This part concerns NbSb2 (C2/m). Using r2SCAN calculations in VASP, I search for the biaxial strain in the (010) plane at which its strain normal to the plane is 0.931 %, give or take 0.100 %. Runs are possible only at -1.6, -0.8, +0.8 and +1.6 %, so the answer has to come from these settings.

At +0.8 % I get -0.589 %. The value so far was too low. Since a crystal that is stretched in a plane usually gets thinner across it, I moved to -0.8 %, on the side this points to, and obtained 0.602 %. Drawing a straight line through the last two results, I estimate the target at roughly -1.24 %. I ran the closest available setting, -1.6 %, and got 1.276 %. I found no setting that works. The target of 0.931 % falls between the results for -1.6 % and -0.8 %, and there is no available setting between these two. Both results miss the tolerance. The closest is -0.8 %, at 0.602 %. Interpolating linearly, I estimate that the target would be reached at about -1.19 %.

The runs described in this report are summarised below in the order they were made.

| strain (%) | normal strain (%) |
|---|---|
| 0.8 | -0.589 |
| -0.8 | 0.602 |
| -1.6 | 1.276 |